**Selection by volume per atom from crystals of space group I4_1/amd**

Among 13 crystals of space group I4_1/amd, which one has a volume per atom of 9.56 Å³ to within 0.50 Å³? I find out by calculating candidates one by one with r2SCAN, in VASP.

For every candidate I already have the mean atomic mass, as the following table shows.

| candidate | mean atomic mass (u) |
|---|---|
| HfTiO4 | 48 |
| Al2Co | 38 |
| TaBiO4 | 76 |
| BaWO4 | 64 |
| LiAlO2 | 16 |
| YVO4 | 34 |
| MgZnO2 | 30 |
| YVS4 | 45 |
| Au2Pb | 200 |
| YAlN2 | 36 |
| LiSbS2 | 48 |
| ScPO4 | 23 |
| CaHfN2 | 62 |

Earlier results for crystals of space group I4_1/amd show that those with a higher mean atomic mass mostly have a larger volume per atom, and I use this to guide the choice.

1. I start with CaHfN2 and obtain 12.86 Å³.
2. To bring the value down I take MgZnO2, whose mean atomic mass of 30 u is lower. It yields 9.51 Å³.

The search is complete after two runs, since this is the crystal sought.